### A survey of point defects in crystals that contain germanium for a prescribed maximum gap near the Fermi level

The search covers 14 point defects in crystals that contain germanium, of which one with a maximum gap near the Fermi level of 2.50 eV, to within 0.10 eV, is required. Each candidate is calculated individually with PBEsol in the unnamed plane-wave code. Previous calculations supply the following values of the distance to the site's neighbours for the candidates.

| candidate | crystal structure | defect | mean distance to neighbours (Å) |
|---|---|---|---|
| MgGeN2 | R-3m | C-doped, cell of 28 atoms | 2.146 |
| Hf2SiGeO8 | I-4m2 | Ta-doped, cell of 48 atoms | 1.876 |
| GeBi2O5 | Cmc2_1 | Si-doped, cell of 32 atoms | 1.652 |
| Zr2HfGeO8 | Pm | Nb-doped, cell of 24 atoms | 1.977 |
| Ge2SnN4 | Imma | C-doped, cell of 28 atoms | 2.071 |
| La2MgGeO6 | R-3 | Si-doped, cell of 40 atoms | 1.809 |
| MgGeAs2 | I-42d | Ni-doped, cell of 32 atoms | 2.259 |
| InGeTe3 | – | 4.17% P, sheet | 2.294 |
| TiSiGeSnO8 | Imm2 | P-doped, cell of 36 atoms | 2.277 |
| ZnCu2GeS4 | Pmn2_1 | Cl-doped, cell of 32 atoms | 2.492 |
| Si7Ge3 | Imm2 | 6.67% As | 2.449 |
| Ge | P4_32_12 | Sn-doped, cell of 48 atoms | 2.634 |
| GeS2 | I-42d | 3.12% Te | 2.544 |
| ZnGeO3 | R-3 | Si-doped, cell of 40 atoms | 1.810 |

The choice is guided by a trend in earlier results for point defects in crystals that contain germanium: those with a larger distance to the site's neighbours mostly show a smaller maximum gap near the Fermi level.

1. C-doped Ge2SnN4 is calculated first and gives 0.29 eV.
2. The result lies below the target. A candidate with a smaller distance to the site's neighbours is therefore selected, namely Si-doped GeBi2O5, at 1.652 Å, and its calculation yields 2.41 eV.

This identifies the crystal sought, and the search concludes after two runs.